The aim is to find, among 12 crystals that contain lead, a crystal whose minimum direct gap is within 0.08 eV of 0.50 eV. Each candidate is calculated in turn with PBE in Quantum ESPRESSO. The structures had been relaxed with PBEsol before these calculations. Each candidate's mean atomic mass, already known, is listed in the table.

\begin{tabular}{lrr}
\hline
candidate & structure & mean atomic mass (u) \\
\hline
Pb2TeSe & R-3m & 155.24 \\
ZrCu2PbSe4 & Pm & 92.67 \\
Cs2SnPbI6 & P4/mmm & 135.31 \\
BaTi2PbO6 & Pm & 53.63 \\
HfTiPb2O6 & Pmm2 & 73.68 \\
Cs2GePbI6 & Fm-3m & 130.71 \\
Cd3Pb5O8 & Imm2 & 93.83 \\
HfTi2Pb3O9 & P4mm & 69.32 \\
TaPb2AsO6 & Amm2 & 76.63 \\
CdPb2Se2S & Immm & 119.47 \\
Hg3PbS4 & R3m & 117.15 \\
PbSeO4 & C2/c & 58.36 \\
\hline
\end{tabular}

Previous results for crystals that contain lead link a higher mean atomic mass mostly to a smaller minimum direct gap, and the choice is based on this.

Cs2GePbI6 comes first and gives 0.80 eV. Since the result is too high, we turn to a higher mean atomic mass and take Cs2SnPbI6 (135.31 u). It gives 0.64 eV. This is too high, so a crystal with a higher mean atomic mass follows: Pb2TeSe (155.24 u), which gives 0.47 eV. This is the crystal sought, and the search ends.